## Adjustment of pressure to a target minimum direct gap in Si2CO6 (C2)

The question is at which pressure the minimum direct gap of Si2CO6 (C2) reaches 6.605 eV, within 0.030 eV. It is answered by calculations with PBE in GPAW. The crystal structures had previously been relaxed with PBEsol. At settings other than 0, 2.5, 5 and 10 GPa, no runs could be done.

The search begins at 0 GPa, where the result is 6.468 eV. The first run was made at one end of the available range of settings, and its value was too low. Only settings on one side therefore remain, and the next run, at 2.5 GPa, gives 6.619 eV. With this value the tolerance is met, and the search is complete.